This search goes through 11 crystals that contain antimony, one at a time, until one shows a Debye temperature of 252 K within 6 K. Method: PET-OMAD-S in UPET.

For guidance, the known mean atomic mass of all candidates:

| candidate | structure | mean atomic mass (u) |
|---|---|---|
| Sn2SbI | P-6m2 | 121.52 |
| Ba2Sb | I4/mmm | 132.14 |
| AlIn4Sb2As3 | R3m | 95.45 |
| TaNb3Sb4 | Pmm2 | 118.34 |
| Al2In2Sb3As | Pmm2 | 90.48 |
| InSbTe2 | R-3m | 122.94 |
| AlInSbN | R3m | 69.39 |
| Al2Ga2SbN3 | Pm | 44.65 |
| Nb2Cd3SbP3 | R3m | 81.97 |
| AlGaIn4Sb2P4 | Cm | 76.95 |
| MgPdSb | half-Heusler | 84.16 |

Among crystals that contain antimony, a higher mean atomic mass has mostly gone with a lower Debye temperature in earlier results, so that guides which candidate to try. A first calculation for Al2In2Sb3As gives 233 K. Since the value is too low, Nb2Cd3SbP3 is tried next for its lower mean atomic mass of 81.97 u. It gives 232 K. Nb2Cd3SbP3 breaks the rule of thumb: its result lies further from the target. The mean atomic mass does not settle everything, and the search continues. To raise the result, the next crystal has a lower mean atomic mass: AlInSbN, at 69.39 u. Its calculation gives 252 K. The search ends here, with this crystal as the answer.